### Finding the strain along [001] under uniaxial stress that gives ErS (rock salt) a chosen density of states near the Fermi level

The task: find the strain along [001] under uniaxial stress at which ErS (rock salt) has a density of states near the Fermi level of 3.58 states/eV per atom, within 0.01 states/eV per atom. We calculate with PBE in VASP. The answer has to come from a fixed set of settings, because runs are possible only at -1.2, 0, +1.2 and +2.4 %.

Our first setting is 0 %. It gives 3.60 states/eV per atom.

Too high. With only one run we lack a direction, so we calculate at -1.2 % and find 3.58 states/eV per atom.

With this value inside the tolerance, the search is complete after two runs.